Target: a band gap of 4.88 eV, tolerance 0.20 eV, among 13 crystals of four elements. The calculations use HSE03 in VASP and treat one candidate at a time. These calculations use structures relaxed earlier with PBEsol.

Already known for each candidate is the mean atomic mass, listed here:

| candidate | structure | mean atomic mass (u) |
|---|---|---|
| MnCdAu2Cl6 | R3 | 77.4 |
| Al8Sb4AsP3 | R3m | 54.4 |
| AlInSbN | P3m1 | 69.4 |
| AlGaInAs3 | P3m1 | 72.7 |
| ScAlGa2O6 | R-3 | 30.7 |
| BaSrZr2O6 | P4/mmm | 50.3 |
| AlGa2In3As6 | P-4m2 | 80.0 |
| CsKPbO3 | P2_1/m | 71.2 |
| BaSr3HF7 | Amm2 | 44.5 |
| SiGeSn2O8 | Cmm2 | 38.8 |
| SiGeN2O | Cm | 28.9 |
| ZrSi3Sn2O12 | P1 | 33.6 |
| K4ZnAsP | R3m | 46.8 |

In crystals of four elements, a higher mean atomic mass usually comes with a smaller band gap, according to earlier results. The search relies on this.

We start with K4ZnAsP. Its band gap comes out as 1.39 eV. The value is too low. Next comes SiGeN2O, with a lower mean atomic mass of 28.9 u, and it gives 4.95 eV. The result matches the target of 4.88 eV within the tolerance. This is the crystal the search looks for.